The exercise asked at which thickness of a film with (11-20) faces the ionisation energy of Cd2Hg2Te3Se (P3m1) reached 5.385 eV, within 0.006 eV. Calculations with AM05 in SIESTA were used to answer it. We took the crystal structures as previously relaxed with PBEsol. Calculations were limited to the settings 4.5, 6.8, 9.1 and 11.3 Å.

The first run, at 9.1 Å, gave 5.308 eV. As the first value was too low and its trend unknown, a second run was made at 6.8 Å, which gave 5.368 eV. The result had moved towards the target without reaching it, so 4.5 Å was tried next, with 5.383 eV as the result. The result was close enough to 5.385 eV, within the tolerance, and the search stopped here.